The question addressed by these PBE calculations in VASP is at which biaxial strain in the (100) plane the density of GaPb2SbO6 (P4/mmm) equals 8.703 g/cm³, within a tolerance of 0.020 g/cm³. Runs can be performed at -2, -1, 0, +1 and +2 %, and at no settings in between.

At 0 %, the first calculation gives a value of 8.944 g/cm³.

At this point the result is too high. It is known that stretching a crystal usually lowers its density. This points the search toward +1 %, where the value is 8.826 g/cm³.

From the last two runs, a linear estimate puts the target at about +2.0 %. The closest setting available is +2 %, and there the result is 8.708 g/cm³.

The value is close enough to the target, and the search ends after three runs.